There are 9 sodium-doped crystals to choose from. We look for one with a maximum gap near the Fermi level of 2.14 eV, within 0.10 eV, calculating one candidate at a time with PBEsol in the unnamed plane-wave code. For each candidate, the change in volume per atom is already known from previous calculations. The table below shows these values.

```
candidate   crystal structure                      defect  change in volume (%)
AlN                  wurtzite  Na-doped, cell of 48 atoms                   1.9
AgMo2BiO8                 I-4  Na-doped, cell of 48 atoms                  -0.1
Li2S             antifluorite  Na-doped, cell of 48 atoms                   1.8
SiO2                   P3_221  Na-doped, cell of 27 atoms                   6.9
Ag3SO4F                 P-43m  Na-doped, cell of 36 atoms                  -0.5
SnPb5Te4S2                 Pm  Na-doped, cell of 24 atoms                  -1.3
BaTiO3                    R3m  Na-doped, cell of 45 atoms                  -1.0
K2PdCl4                P4/mmm  Na-doped, cell of 28 atoms                  -2.2
ZnS                  wurtzite  Na-doped, cell of 36 atoms                   1.7
```

The choice is guided by a trend seen in earlier results for sodium-doped crystals. In these, the maximum gap near the Fermi level is mostly larger where the change in volume per atom is larger. We begin with Na-doped SnPb5Te4S2, which gives 0.21 eV. Since the value is too low, the next candidate should have a larger change in volume per atom. For Na-doped Li2S (1.8 %), the result is 3.23 eV. The last two results define a straight line. It reaches the target at a change in volume per atom of roughly 0.7 %, so Na-doped AgMo2BiO8, at -0.1 %, is next. Its value is 2.04 eV. With this result the target is met within the tolerance. This crystal is the answer, and the search took three runs.